## Search over biaxial strain in the (001) plane for a target density in Ni2PdPt (C2/m)

For Ni2PdPt (C2/m), the biaxial strain in the (001) plane is adjusted until the density comes to 13.55 g/cm³, within 0.01 g/cm³. The density is calculated with EAM in LAMMPS 22 Jul 2025. Runs are available only at -3, -2, -1 and 0 %.

The first setting is -1 %. It gives 13.64 g/cm³. The last result was too high. The next setting was chosen on the side indicated by a known effect. That effect is that stretching a crystal usually lowers its density. With 0 %, the value is 13.55 g/cm³. This value lies close enough to the target of 13.55 g/cm³. The search is complete.